We look for the thickness of a film with (110) faces at which the electron affinity of CdO (zinc blende) reaches 4.8 eV within 0.1 eV, and answer this with HSE06 calculations in VASP. The calculations start from crystal structures relaxed with LDA. Only the settings 3.5, 7.1, 10.6 and 14.2 Å are open to calculation.

The first run, at 3.5 Å, gives 4.3 eV. A first result below the target at the outermost setting leaves only one direction open. The search therefore turns to 7.1 Å and finds 4.8 eV. With this value inside the tolerance, no further run is needed.